In this part we want to find the share of As replaced by P at which the lattice parameter a of AlAs (zinc blende) reaches 5.44 Å, within 0.01 Å. To answer this we ran calculations with LDA in SIESTA. Our choice was restricted to the settings we could actually run, which were 0, 25, 50, 75 and 100 %.

The first run, at 50 %, gives 5.55 Å.
This is too high, and one run cannot tell us which way to go, so we tried 25 % next. It gives 5.60 Å.
We went in the wrong direction there. Switching to the other side, at 100 %, gives 5.45 Å.
That lies within the tolerance of the target, so no more runs are needed.